# Finding the biaxial strain in the (111) plane that gives Cr3Ge (Cu3Au type) the wanted volume per atom

Using PBEsol in GPAW 26.7.0, we look for the biaxial strain in the (111) plane at which Cr3Ge (Cu3Au type) reaches a volume per atom of 11.71 Å³, allowing 0.01 Å³ either way. Only a fixed set of settings is available for runs, namely -2.25, -1.5, -0.75 and 0 %.

The first result, at 0 %, is 11.87 Å³. Running -1.5 % next gives 11.73 Å³. The choice of side comes from the fact that stretching a crystal usually gives it more volume, and the value before it was too high. We are closer but not yet there, so the next run goes further, to -2.25 %. It gives 11.67 Å³. No setting hits the target here. -2.25 % and -1.5 % sit next to each other and their results bracket 11.71 Å³, yet both miss the tolerance. The nearest one is -1.5 %, at 11.73 Å³, and interpolating linearly between them puts the target at roughly -1.75 %.